Screening crystals that contain aluminium by band gap

Here the question is which of 10 crystals that contain aluminium has a band gap of 2.92 eV, within 0.10 eV. To answer it, I calculate the band gap with PBE in FLEUR, one crystal at a time. The crystal structures used here had already been relaxed with PBEsol.

I do not need to calculate the mean atomic mass. It is known for all candidates and listed here.

| candidate | mean atomic mass (u) |
|---|---|
| LuAl3O6 (R3) | 35 |
| Ti2NbAl5 (Pmm2) | 40 |
| AlCoCu (I4mm) | 50 |
| TiAlCu (I4mm) | 46 |
| AlInAsP (Pmm2) | 62 |
| Cs2AlInH6 (Fm-3m) | 41 |
| YAlO3 (cubic perovskite) | 33 |
| AlMoN2 (P-3m1) | 38 |
| LiAl2HgPd4 (R-3m) | 86 |
| AlGa5N6 (Cm) | 38 |

Among crystals that contain aluminium, a higher mean atomic mass mostly goes with a smaller band gap, as earlier results show. This tells me which candidate to try.

For Ti2NbAl5, the first crystal I calculate, the result is 0.00 eV.

To bring the value up, I go to a crystal with a lower mean atomic mass: YAlO3 (33 u). It gives 2.89 eV.

This candidate is the one I wanted, found after two runs.